Target: a minimum direct gap of 0.773 eV, within 0.060 eV, from a pool of 14 crystals of four elements. Each run covers one candidate, using PBE in Quantum ESPRESSO. Before these calculations, the crystal structures were relaxed with rev-vdW-DF2.

The candidates and their known mean atomic masses are as follows.

```
candidate,mean atomic mass (u)
W2Mo2Te5Se3 (P3m1),119.54
CaCdSnO3 (P4mm),53.20
WMoSe3S (P3m1),91.46
GeBiSbTe4 (R3m),130.54
VSn2SbO6 (Amm2),50.61
GeBi2Te2Se2 (R3m),129.10
Ge4TeSe2S (Pm),76.02
TaSn2SbO6 (Amm2),63.61
SnBiSbTe4 (R3m),137.12
TaPb2BiO6 (Pmm2),90.03
GeBiSb3Te7 (P3m1),128.34
GeBi2Sb2I2 (R-3m),141.13
TaSn2BiO6 (Pmm2),72.33
NbSn2SbO6 (Amm2),54.81
```

Earlier results for crystals of four elements show that those with a higher mean atomic mass mostly have a smaller minimum direct gap. This guides the choice of candidates.

We start with CaCdSnO3, which gives 1.028 eV.

Too high. Moving to a higher mean atomic mass, we try TaSn2BiO6 (72.33 u) and get 1.756 eV.

Contrary to the rule of thumb, TaSn2BiO6 moved further from the target. Mean atomic mass alone does not decide the outcome, and we carry on. With the result too high, we turn to GeBiSbTe4, which has a higher mean atomic mass (130.54 u). Result: 0.364 eV.

A linear estimate based on the last two results gives a mean atomic mass of about 113.44 u. Of the remaining crystals, W2Mo2Te5Se3 is closest at 119.54 u, and its result is 0.804 eV.

Here the search ends, since this is the crystal that was looked for.